## Which of the crystals of three elements has the wanted Debye temperature

Using PET-OMAD-S in UPET, candidates from 12 crystals of three elements are calculated one after the other until one has a Debye temperature within 20.0 K of 611.0 K. Known volumes per atom of the candidates, taken from earlier calculations:

| candidate | volume per atom (Å³) |
|---|---|
| Sc3In2N5 (R-3m) | 11.7 |
| LaCuO2 (R-3m) | 18.0 |
| W3Mo2Si10 (C2/m) | 13.3 |
| WMo2N3 (Cmc2_1) | 9.8 |
| ZrPd4Si (P-6) | 15.2 |
| NaSrP (half-Heusler) | 28.4 |
| Zr3HfN4 (P-6m2) | 11.6 |
| ZrAlC2 (P4/mmm) | 11.5 |
| Ge2TeS (R-3m) | 22.3 |
| In3BP4 (P-43m) | 21.2 |
| Al2RhIr (P4/mmm) | 13.2 |
| TaVN2 (Pmm2) | 9.6 |

Among crystals of three elements, a larger volume per atom has mostly gone with a lower Debye temperature in earlier results, so the choice is made with that in mind.

A first calculation on TaVN2 returns 676.9 K.

With the value too high, Sc3In2N5 comes next for its larger volume per atom of 11.7 Å³, and it gives 616.7 K.

This is the crystal we were looking for, so the search stops here.